## Choice of biaxial strain in the (0001) plane for a target density of BaPt5 (P6/mmm)

Runs with PBE in VASP determine at which biaxial strain in the (0001) plane the density of BaPt5 (P6/mmm) comes to 15.88 g/cm³, within 0.03 g/cm³. Calculations are available only at -1.5, -0.75, 0, +0.75 and +1.5 %.

The first run, at 0 %, gives 15.60 g/cm³. The result so far is too low. The search continues on the side indicated by the fact that stretching a crystal usually lowers its density, with -1.5 % giving 15.89 g/cm³. This lies within the tolerance, and the search is complete. Exactly 15.88 g/cm³ corresponds, by interpolation, to about -1.448 %.